# Share of Cr replaced by Ru and the volume per atom of TaCrN (P4/nmm)

At which share of Cr replaced by Ru does the volume per atom of TaCrN (P4/nmm) reach 11.18 Å³, within 0.04 Å³? We answer this with mBEEF calculations in VASP. The calculations can be run at 0, 25, 50, 75 and 100 % and at no other settings.

A first run at 75 % yields 11.52 Å³. The result lies above the target. To find the direction, a second run at 100 % follows, giving 11.74 Å³. From a linear estimate the target lies at about 36 %. Running at the nearest setting, 25 %, yields 11.05 Å³. A linear estimate from the last two points puts the target near 39 %. We run at 50 %, the closest setting, and get 11.27 Å³. The search ends without a match. The target of 11.18 Å³ falls between the results of the neighbouring settings 25 % and 50 %, and both miss it by more than the tolerance. 50 % comes closest, at 11.27 Å³. Linear interpolation puts the target near 40 %.